Goal: among 9 crystals that contain antimony, find one with a minimum direct gap of 2.2 eV within 0.1 eV. The minimum direct gap is computed with r2SCAN+D3(BJ) in GPAW 26.7.0 for one candidate after another. The candidates and their formation energies, taken from earlier calculations, are listed below.

```
candidate	structure	formation energy (eV/atom)
BiSb3Te3S3	Cm	-0.280
Sb4Te3Se3	Pm	-0.176
BiSbI6	P312	-0.729
Bi2Sb4Te3Se6	C2/m	-0.243
Sb2TeSe2	C2/m	-0.231
Sb4Te2Se3S	Cm	-0.233
KLi2Sb	Heusler	-0.656
Li2TlSb	Heusler	-0.489
BiSbTeSe2	R3m	-0.265
```

Earlier results for crystals that contain antimony show that those with a higher formation energy mostly have a smaller minimum direct gap. This relation guides the choice among the candidates.

The first calculation, for BiSb3Te3S3, gives a minimum direct gap of 0.3 eV. The value lies below the target, which points to a lower formation energy. The next candidate is BiSbI6, with -0.729 eV/atom, and it yields 2.2 eV. This is the crystal I was looking for, so the search ends here.